Target volume per atom for MgSiN2 (Pna2_1): search over share of Mg replaced by Zn

The search looks for the share of Mg replaced by Zn that brings the volume per atom of MgSiN2 (Pna2_1) to 10.767 Å³ within 0.010 Å³, using PBE calculations in VASP. The available settings are 0, 25, 50, 75 and 100 %. Runs at other settings are not possible.

The search starts at 75 % with a result of 10.634 Å³. To find the direction from a result that is too low, a second run is made at 50 %, giving 10.698 Å³. A straight line through the last two runs reaches the target at about 23 %. The nearest available setting, 25 %, gives 10.767 Å³. The tolerance is met, which completes the search after three runs.